### Selecting from crystals of space group P4/mmm that contain nitrogen by Debye temperature

Using SevenNet-0 in SevenNet 0.13.0, we calculate the Debye temperature of 13 crystals of space group P4/mmm that contain nitrogen one at a time until one reaches 587.6 K, within 20.0 K.

The following list gives the known mean atomic mass for all candidates.

\begin{tabular}{lr}
\hline
candidate & mean atomic mass (u) \\
\hline
Zr2SeN & 68.9 \\
ZrVN2 & 42.5 \\
Nb2CN & 53.0 \\
Hf2CN & 95.7 \\
ScAlN2 & 25.0 \\
TiCrN2 & 32.0 \\
Ti2CN & 30.4 \\
Zr2TeN & 81.0 \\
ZrHfCN & 73.9 \\
Mg6Cd2CN & 39.7 \\
ZrInCN & 58.0 \\
Cd2Fe6CN & 58.6 \\
HfTiCN & 63.1 \\
\hline
\end{tabular}

Earlier results for crystals of space group P4/mmm that contain nitrogen show that those with a higher mean atomic mass mostly have a lower Debye temperature, and we use this to guide the choice of the next candidate.

For the first candidate, Hf2CN, the calculation gives 454.2 K. The result is too low, so we pick Zr2TeN, which has a lower mean atomic mass of 81.0 u. Its calculation gives 364.8 K. The result for Zr2TeN moved away from the target, against the rule of thumb, so the mean atomic mass is not all that counts. The search continues nonetheless. Since the result is below the target, we turn to a crystal with a lower mean atomic mass, namely Nb2CN (53.0 u). It gives 576.4 K. We have therefore found the crystal in question and can stop here.